# Selection of a crystal with a chosen longitudinal speed of sound from crystals that contain cadmium

Candidates from a set of 14 crystals that contain cadmium are calculated in turn, with PET-MAD-S 1.6 in UPET, until one has a longitudinal speed of sound within 0.07 km/s of 4.83 km/s.

For all candidates, the mean atomic mass is known in advance. The values are as follows.

| candidate | structure | mean atomic mass (u) |
|---|---|---|
| Mg3Zn2CdSe3S3 | Cm | 54 |
| Mg4CdHg5Te10 | C2 | 124 |
| Cd5HgTeSe5 | Cm | 107 |
| Zn5CdTe5S | P3m1 | 92 |
| Zn2CdBr4F2 | I4/mmm | 67 |
| CdHgTeS | R3m | 118 |
| Ga4CdSb4Se | R3m | 96 |
| Zn2Cd3TeSe4 | Cm | 91 |
| SrCdF4 | P4/mmm | 46 |
| Zn3Cd3Te4SeS | P1 | 96 |
| Cd4PbS5 | I4/mmm | 82 |
| ZnCdHgSe3 | P3m1 | 103 |
| CdSe | wurtzite | 96 |
| CdPbTe2 | R-3m | 144 |

For crystals that contain cadmium, earlier results indicate that the longitudinal speed of sound is mostly lower where the mean atomic mass is higher. This serves as a guide.

The calculation for Mg4CdHg5Te10, the first candidate, yields 2.96 km/s. The value lies below the target. Next comes SrCdF4, which has a lower mean atomic mass, namely 46 u, and gives 4.86 km/s. The search is complete. This crystal is the one that was looked for.